**Search among crystals that contain germanium for a given band gap**

Task: find which of 9 crystals that contain germanium has a band gap of 4.64 eV, within 0.07 eV. The band gap is calculated for one candidate at a time with HSE06@PBE in GPAW. Structure relaxation was done separately, with PBEsol.

Each candidate is listed with its known mean atomic mass:

\begin{tabular}{lrr}
\hline
candidate & structure & mean atomic mass (u) \\
\hline
SiGeSn2O8 & I-4 & 38.8 \\
Si4GeSnN8 & Pm & 29.7 \\
SiGeO4 & P2\_1/c & 27.5 \\
Hf2SiGeO8 & P-4m2 & 48.8 \\
CsNaGeCl6 & F-43m & 49.0 \\
ZnGeP2 & I-42d & 50.0 \\
CaGeO3 & R-3c & 32.1 \\
RbGeCl3 & P2\_1/m & 52.9 \\
Zn2GeO4 & I-42d & 38.2 \\
\hline
\end{tabular}

In earlier results on crystals that contain germanium, mean atomic masses and band gaps mostly move in opposite directions, a higher mean atomic mass going with a smaller band gap. The search relies on this.

Starting with SiGeO4, the result is 4.96 eV.

Since the value is too high, the next candidate is CaGeO3, whose mean atomic mass is higher (32.1 u). Result: 4.65 eV.

This crystal is the match, found after two runs.